# Identifying which of the crystals of four elements meets a set transverse speed of sound

This search looked for a crystal among 11 crystals of four elements whose transverse speed of sound was 3.485 km/s to within 0.080 km/s. Each candidate was calculated separately with PBE in VASP 6.6.1. Values of volume per atom for each candidate, taken from earlier calculations, were as follows.

```
candidate   structure  volume per atom (Å³)
Sc2TaNbO8          P2                11.943
Na6SbPS8          P-4                23.028
ZnAl4CdO8       F-43m                10.348
RbLiSO4          P6_3                15.692
MgZn2CdSe4      P-42m                25.887
ScAlGaN3         I4mm                10.056
ZnHgTeS           R3m                28.055
Ti2PdPtSi2     Pmn2_1                14.951
Cd4P6ICl           C2                24.058
Ni2PtTeO6          R3                11.552
AlGa2SbAs2      I-4m2                25.656
```

Candidates were picked using a trend seen in earlier results for crystals of four elements, where those with a larger volume per atom mostly showed a lower transverse speed of sound.

1. Starting with AlGa2SbAs2, the result was 2.742 km/s.
2. To bring the value up toward the target, Na6SbPS8 was taken next for its smaller volume per atom of 23.028 Å³. The result was 2.074 km/s.
3. The result for Na6SbPS8 moved away from the target, against the rule of thumb, so volume per atom was not all that counted. The search continued. To bring the value up toward the target, Sc2TaNbO8 was taken next for its smaller volume per atom of 11.943 Å³. The result was 3.462 km/s.

The tolerance was met with this crystal, and the search ended.